Aim: find the biaxial strain in the (11-20) plane at which KNbO3 (R3m) has a density of 4.622 g/cm³, within 0.010 g/cm³. Method: r2SCAN, run in the unnamed code. Calculations are limited to -2, -1, 0, +1 and +2 %.

The search begins at -1 %, which gives 4.656 g/cm³. The value so far is too high. Since stretching a crystal usually lowers its density, the next setting is +1 %, on the side this points to. It gives 4.531 g/cm³. The last two runs, joined by a straight line, point to about -0.5 %. The run is made at 0 %, the nearest setting, and gives 4.595 g/cm³. No setting meets the tolerance. The target of 4.622 g/cm³ lies between the results for -1 % and 0 %, which are neighbouring settings, but neither is close enough. The nearer is 0 %, at 4.595 g/cm³. A straight line between the two results reaches 4.622 g/cm³ at about -0.4 %.

Table of runs, in order of calculation.

```
strain (%),density (g/cm³)
-1,4.656
1,4.531
0,4.595
```